Finding the strain along [010] under uniaxial stress at which Cd5PbSe4S2 (Cm) reaches a target volume per atom

The goal is a volume per atom of 30.233 Å³ for Cd5PbSe4S2 (Cm), within 0.010 Å³, by adjusting the strain along [010] under uniaxial stress. The runs below were done with MACE-MPA-0 in MACE. Runs can be set up at -1.5, -0.75, 0, +0.75 and +1.5 %, but not at any setting other than these.

The first calculation is at 0 % and yields 30.380 Å³. So far the result is too high, and because stretching a crystal usually gives it more volume, the search moves to -0.75 %. That run gives 30.309 Å³. A straight line through the last two runs reaches the target at about -1.55 %. The nearest available setting is -1.5 %, which gives 30.229 Å³. That is within the tolerance, so -1.5 % is the answer, with a value of 30.229 Å³. The search took three runs.